The target is a uniaxial stress of −0.82 GPa for NaLi2F3 (I4/mmm), with a tolerance of 0.20 GPa. The setting to be varied is the strain along [001] under uniaxial stress. All runs use SevenNet-l3i5 in SevenNet. The choice of setting is limited. A run can be made at -2, -1, +1 and +2 % only.

At −2 %, the starting point, the value is −1.89 GPa. So far the result is too low. It is known that more stretching needs more tensile stress. The search therefore moves to +1 %. The value there is 0.78 GPa.

Drawing a straight line through the last two points, we expect the target near −0.8 %. The run at −1 %, the nearest setting, gives −0.89 GPa. This lies within the tolerance of the target, so the search ends.

The runs described so far are gathered in the table below, in their original order.

```
strain (%)  uniaxial stress (GPa)
−2                          −1.89
1                            0.78
−1                          −0.89
```